Finding the biaxial strain in the (010) plane that gives Ni2SiGe (Pmn2_1) the wanted in-plane stress

This page tracks a search: what biaxial strain in the (010) plane brings the in-plane stress of Ni2SiGe (Pmn2_1) to -3.883 GPa, to within 0.300 GPa? The calculations use PET-OMat-S in UPET. We pick the answer from -2, -1, +1 and +2 %, because those are the only settings we can run.

We start at -1 % and get -1.707 GPa.

The current value is too high. Physics tells us that more stretching needs more tensile stress. On that basis we pick -2 % next and get -3.769 GPa. With this result inside the tolerance, the search is complete.